Selection from crystals that contain oxygen on the basis of effective hole mass

This memo sets out a search among 11 crystals that contain oxygen for an effective hole mass of 1.8 mₑ within 0.1 mₑ, calculating one candidate at a time with r2SCAN+D3(BJ)-ATM in the unnamed code. Earlier calculations give the following values of band gap for the candidates.

```
candidate   structure  band gap (eV)
TaNbAl2O8          Cm           4.15
Bi4S3O3            C2           1.25
YTaO4            P2_1           3.61
SrCaTi2O6        Cmmm           2.31
Ag8S3O          F-43m           1.45
Zr2SO3         Pmn2_1           1.44
TaNbO5             P1           3.16
MgZn3Cd2O6         Cm           0.99
LaScAl2O6      P4/mmm           2.38
AlInO3            R3c           3.17
MgZn3Cd2O6       P31m           1.14
```

For crystals that contain oxygen, previous results indicate that the effective hole mass is mostly larger where the band gap is larger. The choice of the next candidate follows this trend.

The first candidate is MgZn3Cd2O6 (P31m), with an effective hole mass of 0.6 mₑ. The value falls short of the target. We therefore moved to LaScAl2O6, whose band gap is larger at 2.38 eV, and obtained 0.9 mₑ. This is below the target, so a crystal with a larger band gap was chosen next: YTaO4, whose band gap is 3.61 eV. It gives 1.9 mₑ. The result lies within tolerance of the target of 1.8 mₑ, so the search closes with this crystal.